## The biaxial strain in the (001) plane at which ZnTe (zinc blende) reaches the wanted in-plane stress

The question was which biaxial strain in the (001) plane brings the in-plane stress of ZnTe (zinc blende) to 0.617 GPa, give or take 0.060 GPa. I answered it with PBE runs in VASP. The calculations can only be done at -1, -0.5, +0.5 and +1 %, so those are the values to pick from.

The starting point was +0.5 %, which gave 0.305 GPa. The value is too low. From physics, more stretching needs more tensile stress. So the next run uses +1 %. The result is 0.594 GPa. This lies within the tolerance of the target. The search took two runs.